The question here is at which strain along [010] under uniaxial stress the volume per atom of Li7Sn2 (Cmmm) reaches 17.243 Å³, within 0.010 Å³. We answer it with PBEsol calculations in VASP. Runs can be done at 0, +0.5, +1 and +1.5 %, but not at any setting in between or beyond.

At 0 %, the first result is 17.184 Å³. So far the value is too low. Since stretching a crystal usually gives it more volume, the next setting to try is +1 %, which gives 17.316 Å³. Drawing a straight line through the last two points puts the target near +0.45 %, so we run at +0.5 %, the closest setting available, and get 17.250 Å³. That meets the target of 17.243 Å³. The search is complete after three runs.